### The density of states near the Fermi level of crystals of two elements: looking for a match

Which of 14 crystals of two elements has a density of states near the Fermi level of 0.27 states/eV per atom, within 0.02 states/eV per atom? We calculate the density of states near the Fermi level with HISS+SOC in the unnamed plane-wave code, one candidate at a time. Before these calculations, all structures were relaxed with r2SCAN. The following table gives the known mean atomic mass for every candidate.

| candidate | mean atomic mass (u) |
|---|---|
| Hf3C2 (R-3m) | 111.9 |
| NbN (NiAs type) | 53.5 |
| RhIr (R-3m) | 147.6 |
| In6Rh (P4/mmm) | 113.1 |
| Zr3C2 (R-3m) | 59.5 |
| Ta3C2 (R-3m) | 113.4 |
| PtRu5 (P-6m2) | 116.7 |
| Nb2P3 (P-6m2) | 55.7 |
| Ni4Mo (I4/m) | 66.1 |
| Mo2P3 (P-6m2) | 57.0 |
| InCu3 (P6_3/mmc) | 76.4 |
| In6Ni (P4/mmm) | 106.8 |
| NiIr (R-3m) | 125.5 |
| AlCu3 (P6_3/mmc) | 54.4 |

Earlier results show that, for crystals of two elements, the density of states near the Fermi level is mostly higher where the mean atomic mass is higher. This is the rule we use to pick candidates.

First up is RhIr. Its density of states near the Fermi level is 0.70 states/eV per atom.

The value lies above the target, so we turn to InCu3, whose mean atomic mass of 76.4 u is lower. It comes out at 0.26 states/eV per atom.

This crystal matches the target of 0.27 states/eV per atom, so the search ends after two runs.